# Adjusting pressure to reach a set density in Al3Cu4Ru3 (Pm)

The aim was to find the pressure at which the density of Al3Cu4Ru3 (Pm) reached 8.650 g/cm³, within 0.020 g/cm³. Calculations with LDA in SIESTA were used to answer this. Runs were possible only at the following settings: 0, 2.5, 5 and 10 GPa.

At 0 GPa, the first run gave 8.536 g/cm³. Because pressure raises the density, a result that was too low indicated which side to search next. The workflow ran 2.5 GPa and obtained 8.643 g/cm³. The tolerance was met at this point, and the search ended.